Search among crystals that contain hafnium for a target band gap

The band gap of 14 crystals that contain hafnium is calculated one by one with PBEsol in the unnamed code until one comes to 2.33 eV within 0.20 eV. The candidates and their mean atomic masses, known in advance:

```json
[
  {"candidate": "HfO2", "structure": "P4_2/nmc", "mean atomic mass (u)": 70.2},
  {"candidate": "HfRu", "structure": "CsCl type", "mean atomic mass (u)": 139.8},
  {"candidate": "HfPbO3", "structure": "Pm-3m", "mean atomic mass (u)": 86.7},
  {"candidate": "HfSeS", "structure": "P3m1", "mean atomic mass (u)": 96.5},
  {"candidate": "HfVF6", "structure": "Fm-3m", "mean atomic mass (u)": 42.9},
  {"candidate": "SrHfO3", "structure": "Imma", "mean atomic mass (u)": 62.8},
  {"candidate": "HfO2", "structure": "P-43m", "mean atomic mass (u)": 70.2},
  {"candidate": "Hf6Al2O15", "structure": "Cmm2", "mean atomic mass (u)": 59.3},
  {"candidate": "HfN", "structure": "zinc blende", "mean atomic mass (u)": 96.2},
  {"candidate": "HfSiO4", "structure": "I4_1/amd", "mean atomic mass (u)": 45.1},
  {"candidate": "HfSi", "structure": "zinc blende", "mean atomic mass (u)": 103.3},
  {"candidate": "HfTiO4", "structure": "P2_12_12", "mean atomic mass (u)": 48.4},
  {"candidate": "Hf2C", "structure": "R-3m", "mean atomic mass (u)": 123.0},
  {"candidate": "HfS2", "structure": "rutile", "mean atomic mass (u)": 80.9}
]
```

Earlier results for crystals that contain hafnium show that those with a higher mean atomic mass mostly have a smaller band gap. This trend guides the choice of candidates, and it applies only to crystals that contain hafnium. First candidate: HfRu, giving 0.00 eV. Too low: the search moves to a lower mean atomic mass, choosing HfSi (103.3 u). The result is 0.00 eV. The next candidate, HfO2 (P4_2/nmc), has a lower mean atomic mass of 70.2 u and gives 4.57 eV. A straight line through the last two results puts the target at a mean atomic mass of about 86.4 u. HfPbO3 comes nearest among those left (86.7 u) and gives 2.37 eV. With this result the crystal meets the target of 2.33 eV, after four runs in all.